On the band gap of crystals that contain calcium and the search for a target value

The aim is to find, among 11 crystals that contain calcium, a crystal whose band gap equals 4.30 eV to within 0.20 eV. Candidates are evaluated successively by PBE+D3(BJ) calculations with SIESTA.

The following table gives the formation energy of the candidates, taken from previous calculations.

```
candidate   structure  formation energy (eV/atom)
CaF2           P4/mmm                     -4.0167
CaO         rock salt                     -3.2476
CaF2             Pnma                     -4.2545
CaF2           Pmc2_1                     -4.0696
CaLa4HgSe8        I-4                     -1.8516
Ca2MgF6          Immm                     -3.8945
CaCdSi2O6        C2/c                     -2.6638
CaZn3O4         P-43m                     -1.9346
CaZn6CdS8       P-42m                     -0.9643
Ca2BeF6          Immm                     -3.4759
BaCaF4           R-3m                     -4.0530
```

For crystals that contain calcium, prior data suggest that the formation energy and the band gap move in opposite directions: a higher formation energy mostly coincides with a smaller band gap. This relation is used to guide the search.

The initial candidate, CaO, returns a band gap of 3.62 eV. With the result too low, Ca2MgF6 is selected for its lower formation energy (-3.8945 eV/atom). Its calculated value is 6.65 eV. A linear estimate places the target at a formation energy of about -3.3928 eV/atom. Among the candidates still available, Ca2BeF6 (-3.4759 eV/atom) lies nearest and returns 6.10 eV. We report a negative outcome for this search. The available results, together with the rule used to guide it, place the formation energy of the wanted crystal between -3.4759 eV/atom and -3.2476 eV/atom. No candidate that remains untested falls in this window. Among the crystals evaluated, CaO came closest, with 3.62 eV.